Here we search for the strain along [010] under uniaxial stress at which the volume per atom of Ge2SiN4 (Pm) equals 11.51 Å³ to within 0.01 Å³, using LDA in Quantum ESPRESSO 7.5. The settings we can compute are limited to -1, 0, +1 and +2 %.

To begin with, we calculate at 0 % and get 11.48 Å³. So far the result is too low. We know that stretching a crystal usually gives it more volume, and that points the search toward +1 %. The run with +1 % gave 11.55 Å³. The target of 11.51 Å³ lies between the results for 0 % and +1 %, which are neighbouring settings, but neither is within the tolerance. The closer one is 0 %, with 11.48 Å³. A straight line between the two results reaches the target at about +0.4 %.